## Band gap of YH2Cl (P6/mmm) as a function of thickness of a film with (11-20) faces

Target for YH2Cl (P6/mmm): band gap of 2.888 eV, tolerance 0.100 eV. The setting varied is thickness of a film with (11-20) faces. Calculations use HSE06 in Quantum ESPRESSO. Before this step, each structure was relaxed with r2SCAN. We can compute at 3.8, 7.6, 11.4 and 15.2 Å, and at no setting in between.

The starting run, at 3.8 Å, yields 4.040 eV. Run one sat at the edge of the available settings and came out too high. With one side left to search, 7.6 Å is next. Result: 2.937 eV. The target is met within tolerance after two runs. No further runs.